**The density of crystals that contain oxygen: a screening for a target value**

The search covers 12 crystals that contain oxygen. The target is a density of 6.06 g/cm³ with a tolerance of 0.10 g/cm³, and each candidate is calculated singly with rVV10 in the unnamed code.

The following table gives the known mean atomic mass of each candidate.

| candidate | structure | mean atomic mass (u) |
|---|---|---|
| MgMn2O8 | P-3m1 | 23.8 |
| BaZrO3 | I4/mcm | 55.3 |
| FeClO | Pmmn | 35.8 |
| CdSnO2 | P4mm | 65.8 |
| Ge3SnO4 | I4mm | 50.1 |
| NiIClO8 | R3 | 31.7 |
| ZnCuSn2O4 | P4/nmm | 53.8 |
| SrPb3O4 | I4mm | 96.7 |
| GeO2 | I-42d | 34.9 |
| SiGeO4 | I4_1/a | 27.5 |
| CrMoO6 | P2_1/m | 30.5 |
| TiO2 | R3m | 26.6 |

Earlier results for crystals that contain oxygen show that a higher mean atomic mass mostly goes with a higher density. This trend guides the choice of candidates.

For the first candidate, Ge3SnO4, the density is 5.19 g/cm³.

The result is below the target. Moving to a higher mean atomic mass leads to CdSnO2, whose mean atomic mass is 65.8 u. The calculation gives 6.09 g/cm³.

This crystal meets the target of 6.06 g/cm³ within the tolerance. Two runs were needed in total.